### Searching crystals of three elements for a target minimum direct gap

Using LMBJ in VASP 6.6.1, we calculate the minimum direct gap of 11 crystals of three elements one by one until we find a value within 0.1 eV of 2.0 eV. Keep in mind that the geometries come from an earlier relaxation with HSE06.

We already have the mean atomic mass for all candidates, as listed here.

| candidate | structure | mean atomic mass (u) |
|---|---|---|
| SrSnO3 | Imma | 51 |
| KTaO3 | cubic perovskite | 54 |
| PbTiO3 | P4mm | 61 |
| SrSnO3 | I4/mcm | 51 |
| SiGeO4 | I-4 | 27 |
| HfTiO4 | I4_1md | 48 |
| GeSnSe4 | I-4 | 85 |
| AlAgSe2 | I-42d | 73 |
| Ge4Te3Se | Pm | 94 |
| SrWO4 | I4_1/a | 56 |
| AlCuS2 | I-42d | 39 |

In earlier results for crystals of three elements, candidates with a higher mean atomic mass mostly showed a smaller minimum direct gap. That trend guides the selection here.

First up is SiGeO4, with a calculated minimum direct gap of 7.9 eV. That is above the target, so the next candidate should have a higher mean atomic mass: Ge4Te3Se, whose mean atomic mass is 94 u. It gives 0.5 eV. The last two results, joined by a straight line, indicate a mean atomic mass of about 80 u. The next candidate is therefore GeSnSe4, whose mean atomic mass of 85 u is closest, and the calculation gives 2.3 eV. Where this leaves us: the wanted crystal should have a mean atomic mass no lower than 85 u and no higher than 94 u. No candidate left untried meets that condition, so the search is closed after three runs. The best result was 2.3 eV, obtained for GeSnSe4.